The aim is to find the strain along [100] under uniaxial stress that brings the density of AlGaSbAs (Pmm2) to 4.548 g/cm³, within a tolerance of 0.005 g/cm³. The calculations are carried out with PBE in CP2K 2026.2. Calculations could be carried out only at the following settings: -2, -1, 0, +1 and +2 %.

The initial run at 0 % returned 4.520 g/cm³.

The present result is too low, and because stretching a crystal usually lowers its density, the appropriate side of the range is clear. The next run, at -1 %, returned 4.545 g/cm³. The result agrees with the target of 4.548 g/cm³ within the tolerance, so no further runs are needed. The search took two runs.